Locating a target density among crystals that contain beryllium

To identify which of 16 crystals that contain beryllium reaches a density of 5.275 g/cm³, within 0.200 g/cm³, the candidates are calculated in turn with AM05 in VASP.

Each candidate is listed below with its mean atomic mass, known in advance.

```
candidate            mean atomic mass (u)
BeSe (zinc blende)                  43.99
La2Be3P4 (P-6m2)                    47.64
BeSO4 (I-4)                         17.51
BeCu3O4 (P-43m)                     32.96
BePbS2 (R-3m)                       70.08
BeNi (CsCl type)                    33.85
BeCu3Te4 (P-43m)                    88.76
BeO (P4_2/mnm)                      12.51
Be2C (antifluorite)                 10.01
Be4SO3 (P-43m)                      14.51
BeS (zinc blende)                   20.54
BeCu3S4 (P-43m)                     40.99
BeTe (zinc blende)                  68.31
Be4Te3O (P-43m)                     54.36
Be4GaRe (F-43m)                     48.66
BeO (zinc blende)                   12.51
```

Among crystals that contain beryllium, a higher density is mostly seen where the mean atomic mass is higher, according to earlier results. This guides the selection.

As the first candidate, BeO (zinc blende) is calculated, and its density comes out as 3.008 g/cm³.

This is too low, so a crystal with a higher mean atomic mass is taken next: BeCu3S4, with 40.99 u. It gives 4.196 g/cm³.

A mean atomic mass of about 66.86 u is estimated for the target by a straight line through the last two points. BeTe, with 68.31 u, comes nearest and yields 5.104 g/cm³.

With this result, the search is concluded. This crystal meets the target.